The band gap of Cs6Cl4O (R-3c) depends on the biaxial strain in the (0001) plane, and HSE06 runs in VASP are used to find where it reaches 3.008 eV, within 0.008 eV. These calculations start from structures relaxed with another method, PBE. Runs are available only at the following settings: -2, -1, 0, +1 and +2 %.

The first run, at 0 %, gives 3.084 eV.

With one result too high and no direction known, the next run goes to +1 %. It gives 3.043 eV.

From the last two runs, a linear estimate places the target at about +1.9 %. At +2 %, the nearest setting available, the result is 3.006 eV.

With this result inside the tolerance, the workflow finishes after three runs.